To find which of 17 crystals of 5 elements has a minimum direct gap of 3.9 eV within 0.1 eV, candidates are calculated singly with RPBE in GPAW. Structures used here come from an earlier relaxation with PBE. The candidates and their known mean atomic masses are:

<table>
<tr><th>candidate</th><th>mean atomic mass (u)</th></tr>
<tr><td>Li2Al2SiGe3O12 (P1)</td><td>25.3</td></tr>
<tr><td>Li2In2SiGe3O12 (P1)</td><td>34.1</td></tr>
<tr><td>KLiTaNbO6 (R3)</td><td>41.6</td></tr>
<tr><td>ScAlGaInN4 (Cm)</td><td>39.1</td></tr>
<tr><td>AlGaCd3SnO8 (Cm)</td><td>48.6</td></tr>
<tr><td>BaSrTiSnO6 (Pmmm)</td><td>48.8</td></tr>
<tr><td>HfTiAlCuO6 (R3)</td><td>41.3</td></tr>
<tr><td>NaLiTaNbO6 (R3)</td><td>40.0</td></tr>
<tr><td>CsHf2AlS5O (Amm2)</td><td>69.3</td></tr>
<tr><td>Li2Ga2SiGe3O12 (P1)</td><td>29.6</td></tr>
<tr><td>LuScAlInO6 (R3)</td><td>45.8</td></tr>
<tr><td>BaSrZrPbO6 (Pmmm)</td><td>61.9</td></tr>
<tr><td>RbHf2AlS5O (Amm2)</td><td>64.6</td></tr>
<tr><td>ScAlGaInO6 (R3)</td><td>35.2</td></tr>
<tr><td>HfSiGe2N4O2 (P1)</td><td>44.0</td></tr>
<tr><td>Li2Sc2SiGe3O12 (P1)</td><td>27.1</td></tr>
<tr><td>YScAlInO6 (R3)</td><td>37.2</td></tr>
</table>

Among crystals of 5 elements, a higher mean atomic mass has mostly gone with a smaller minimum direct gap in earlier results. The search uses this to pick the next candidate.

First, Li2Ga2SiGe3O12 is calculated: 3.3 eV.

The target lies above this value, so Li2Al2SiGe3O12, at a lower mean atomic mass of 25.3 u, is calculated next: 3.9 eV.

This is the crystal that was looked for, and the search ends.